# Searching films with (100) faces for a target ionisation energy

Among 13 films with (100) faces, we look for an ionisation energy of 8.9 eV within 0.2 eV, computing each candidate with PBE0@PBE in GPAW. We take the crystal structures as relaxed with PBEsol and do not relax them again. Earlier calculations give the band gap for every candidate, as the following table shows.

| candidate | crystal structure | film | band gap (eV) |
|---|---|---|---|
| Si2Ge3Sn(100) | I-4m2 | 8.1 Å, H-capped | 2.164 |
| MgGeN2(100) | Pna2_1 | 13.7 Å | 3.424 |
| Si2Ge2SbN3O2(100) | – | 10 Å, Sb at the surface | 2.730 |
| SiGeO4(100) | P2_1 | 4.4 Å | 6.987 |
| MgZn4S5(100) | I-4 | 12.8 Å | 3.498 |
| SiGeN2O(100) | P2_1 | 4.8 Å | 4.859 |
| AlIn4As3P2(100) | C2 | 18.7 Å | 2.106 |
| Al2InAsP2(100) | Imm2 | 6.0 Å | 1.798 |
| LaTaSi2O8(100) | I-4m2 | 6.9 Å | 5.837 |
| ZrHfO4(100) | Pmmn | 5.4 Å | 5.058 |
| TeSe5(100) | C2 | 10.5 Å | 1.960 |
| Ga3SbAs2(100) | Imm2 | 4.1 Å | 2.715 |
| AlNO4(100) | P2_1 | 11.6 Å | 4.669 |

The choice follows a trend seen in earlier results for films with (100) faces. Those with a larger band gap mostly also have a higher ionisation energy.

We begin with ZrHfO4(100) and find 6.2 eV. Too low. Next comes SiGeO4(100), with a larger band gap of 6.987 eV. We obtain 10.1 eV. The last two results define a line that meets the target at a band gap of roughly 6.393 eV. We choose LaTaSi2O8(100), with 5.837 eV, and get 8.8 eV. That is within the tolerance, so the search has found its crystal.